Finding the biaxial strain in the (001) plane at which Zr3HfO8 (P-4m2) reaches a target mean nearest-neighbour distance

At which biaxial strain in the (001) plane does the mean nearest-neighbour distance of Zr3HfO8 (P-4m2) come to 2.0964 Å, within 0.0030 Å? This question is answered here with MACE-MPA-0+D3(BJ) calculations in MACE 0.3.16. Only the settings -3, -1.5, 0, +1.5 and +3 % were available for the runs.

A first run was made at −3 % and gave 2.0494 Å. It is known that stretching a crystal usually moves its atoms apart. As the current value was too low, this pointed towards −1.5 %, and that run returned 2.0657 Å. Drawing a straight line through the last two results, the target would be reached at about +1.3 %. The closest setting available is +1.5 %, and it gives 2.0955 Å. As this falls within the allowed deviation from 2.0964 Å, the search stopped here, having taken three runs in total.